At which pressure does the mean nearest-neighbour distance of ZnH6C2 (P2_1/c) reach 1.1916 Å, within 0.0004 Å? Calculations with rVV10 in the unnamed code answer this. Calculations can be done at 0, 2, 4 and 8 GPa and at no other setting.

Starting at 0 GPa, the result is 1.1940 Å. It is known that pressure usually brings the atoms closer together. With the current value too high, the search continues at 4 GPa, which yields 1.1895 Å. By a linear estimate from the last two runs, the target lies at about 2.1 GPa. The next run is at 2 GPa, the nearest available setting, and gives 1.1916 Å. The result lies close enough to 1.1916 Å, so the search stops after three runs.